## BaSrZr2O6 (Amm2): adjusting strain along [001] under uniaxial stress to reach a given effective hole mass

The task in this entry is to find the strain along [001] under uniaxial stress at which the effective hole mass of BaSrZr2O6 (Amm2) comes to 1.21 mₑ, with a tolerance of 0.01 mₑ. I use PBEsol in VASP. Only the settings -2.4, -1.2, 0, +1.2 and +2.4 % are open to calculation.

Beginning with 0 %, I get 1.27 mₑ. This lies too high, but from one point I cannot tell which way the setting should move. A second run at +2.4 % gives 1.41 mₑ. On a straight line through the last two runs the target lies at about -1.0 %, so I go to -1.2 %, the nearest setting on offer. It gives 1.23 mₑ. The last step went the right way but not far enough, so I go on to -2.4 %. It gives 1.20 mₑ. This is within the tolerance, so I stop here.